Here the biaxial strain in the (001) plane is varied until the Fermi velocity of Co3Ir (Cmmm) lies within 0.03 ×10⁵ m/s of 3.19 ×10⁵ m/s. Every run uses PBEsol and the program VASP 6.6.1. It should be borne in mind that the computations are limited to -3, -1.5, 0, +1.5 and +3 %.

A first calculation at -3 % yields 3.24 ×10⁵ m/s. The opening run, at an extreme setting, gave too high a value. That leaves settings on a single side. Next is 0 %, with a result of 3.01 ×10⁵ m/s. The runs at -3 % and 0 % bracket the target. A run at -1.5 %, inside that interval, yields 3.11 ×10⁵ m/s. No available setting meets the tolerance. The target, 3.19 ×10⁵ m/s, falls between the results at the neighbouring settings -3 % and -1.5 %, and the nearer of them is -3 %, giving 3.24 ×10⁵ m/s. Interpolating linearly between the two, we would reach the target at roughly -2.4 %.